For AlIr (CsCl type) we seek the share of Ir replaced by Rh that brings its c-axis Drude plasma energy to 4.642 eV, allowing a tolerance of 0.030 eV. The calculations are run with PBE in VASP 6.6.1. Only the settings 0, 33.3, 66.7 and 100 % can be computed. Intermediate values are not available.

We begin at 0 % and obtain 4.323 eV. With the first run made at a limit of the range and its value too low, settings on only one side are left for consideration. 33.3 % is selected next. The result is 4.534 eV. Since the last step helped without reaching the target, we carry on to 66.7 % and find 4.635 eV. We are within the tolerance, so the search is complete.